## Candidates for a target minimum direct gap among crystals that contain germanium

Objective: identify which of 12 crystals that contain germanium has a minimum direct gap of 4.790 eV, within 0.100 eV. The minimum direct gap is calculated with SCAN in VASP, one candidate at a time. The geometries used here come from an earlier relaxation with r2SCAN. The candidates and their known mean atomic mass values are as follows.

```
candidate     structure  mean atomic mass (u)
SiGe2              P3m1                    58
Si2GePbO8          P3m1                    39
Si7Ge              C2/m                    34
HgGeH2O4         Pmc2_1                    42
Si3Ge3SnC            Cm                    54
HfGe4SnO8          P2/m                    51
ZrGeC2              R3m                    47
Cd2Ag4GeSnS8         Pm                    69
Zr2GeO6          I4/mmm                    39
Si5GeN8              Pm                    23
ZnGeP2            P-4m2                    50
TiGeO4            I-4m2                    31
```

Earlier results for crystals that contain germanium show that a higher mean atomic mass mostly goes with a smaller minimum direct gap. This guides the choice among crystals that contain germanium.

Candidate 1: HgGeH2O4. Result: 0.718 eV.

The result is below the target, so the next candidate has a lower mean atomic mass: Si5GeN8, at 23 u. It gives 4.758 eV.

This crystal is the one sought. The search is complete.